## Reaching a wanted band gap in AlGaInP3 (Cm) by adjusting the biaxial strain in the (100) plane

For AlGaInP3 (Cm), we look for the biaxial strain in the (100) plane that brings the band gap to 1.496 eV, allowing a deviation of 0.008 eV, and we do so by running PBE calculations in FLEUR MaX-R8.1. In answering this, we are restricted to the settings at which a run can be made, namely -0.75, 0, +0.75 and +1.5 %.

Starting at +0.75 %, we obtain 1.435 eV. Since the result is too low and one point does not reveal the direction, we try 0 % next and obtain 1.478 eV. Since the last step helped but did not reach the target, we go further, to -0.75 %, where the calculation gives 1.497 eV. Since this is within the tolerance of the target, the search ends at this point.